At which strain along [100] under uniaxial stress does the volume per atom of MgZnCu (Imma) come to 15.39 Å³, within 0.01 Å³? This was answered with SevenNet-0 calculations in SevenNet. Runs were possible only at 0, +1, +2 and +3 %.

A first calculation at 0 % returned 15.35 Å³.

The last value came out too low. As stretching a crystal usually gives it more volume, the appropriate side was clear, and +1 % produced 15.39 Å³.

As this lay within the tolerance, the search stopped here, having used two runs.